Search over biaxial strain in the (001) plane for a wanted density of NiPS3 (C2/m)

Sought: the biaxial strain in the (001) plane at which NiPS3 (C2/m) has a density of 3.301 g/cm³, within 0.006 g/cm³. Calculations with rVV10 in the unnamed code. Only the settings -0.75, 0, +0.75 and +1.5 % are available for runs.

First run at 0 % gives 3.264 g/cm³. -0.75 % comes next, because the value is too low and stretching a crystal usually lowers its density. It yields 3.301 g/cm³. That matches 3.301 g/cm³ within tolerance, and the search stops here, after two runs.